**Search over strain along [0001] under uniaxial stress for a given maximum zone-centre phonon frequency without LO shift of NbB2 (P6/mmm)**

The question is which strain along [0001] under uniaxial stress brings the maximum zone-centre phonon frequency without LO shift of NbB2 (P6/mmm) to 802.4 cm⁻¹, with a tolerance of 1.0 cm⁻¹. It is answered with SevenNet-l3i5 calculations in SevenNet 0.13.0. Only the following settings can be computed: -2, -1, 0, +1 and +2 %.

A first run at 0 % yields 794.9 cm⁻¹.

The result lies below the target. With only one run the trend is unknown, so -1 % is tried next and gives 787.6 cm⁻¹.

The last two runs define a straight line that meets the target at about +1.0 %. Running at the nearest available setting, +1 %, gives 801.8 cm⁻¹.

This meets the target within the tolerance. The search ends after three runs.